# Which of the crystals that contain lead reaches the wanted longitudinal speed of sound

Among 10 crystals that contain lead, the aim is to find a crystal with a longitudinal speed of sound of 3.266 km/s, within 0.060 km/s. Each candidate is calculated in turn, using PBEsol in CP2K. The following table gives the mean nearest-neighbour distance of the candidates, taken from calculations made earlier.

| candidate | mean nearest-neighbour distance (Å) |
|---|---|
| Pb4SeS3 (Pmmm) | 3.0017 |
| KPb2Br5 (I4/mcm) | 3.0621 |
| ZrNbPb2O6 (Fm-3m) | 2.2055 |
| Cd3PbSe4 (Pm-3m) | 2.8995 |
| Ag3Pb (Cu3Au type) | 3.0321 |
| Ge3Pb (Cm) | 2.5726 |
| PdPb2O3 (Immm) | 2.2182 |
| Sc2Pd2Pb (P4/mbm) | 2.8192 |
| SnPb (P4/mmm) | 3.4781 |
| WMoPb2O8 (I-4) | 1.9296 |

For crystals that contain lead, a larger mean nearest-neighbour distance has mostly been found together with a lower longitudinal speed of sound in earlier results. The search uses this to decide which candidate to calculate next. The first candidate is KPb2Br5, whose longitudinal speed of sound comes out as 2.420 km/s. The result falls short of the target, so the search moves to Sc2Pd2Pb, whose mean nearest-neighbour distance of 2.8192 Å is smaller. It gives 4.153 km/s. From the last two points, a linear estimate suggests a mean nearest-neighbour distance of roughly 2.9435 Å. The candidate nearest to this is Cd3PbSe4, with 2.8995 Å, and its result is 3.750 km/s. With the last result too high, Ag3Pb is chosen next for its larger mean nearest-neighbour distance of 3.0321 Å. Its calculation gives 3.157 km/s. A straight line through the last two results puts the target at a mean nearest-neighbour distance of about 3.0077 Å. Of the remaining candidates, Pb4SeS3 comes closest with 3.0017 Å, and it gives 3.597 km/s. The search ends here without a match. Taken together, the results so far and the rule that guided the search place the wanted crystal at a mean nearest-neighbour distance between 3.0017 Å and 3.0321 Å, yet none of the untried candidates falls in that range. The closest result came from Ag3Pb, at 3.157 km/s.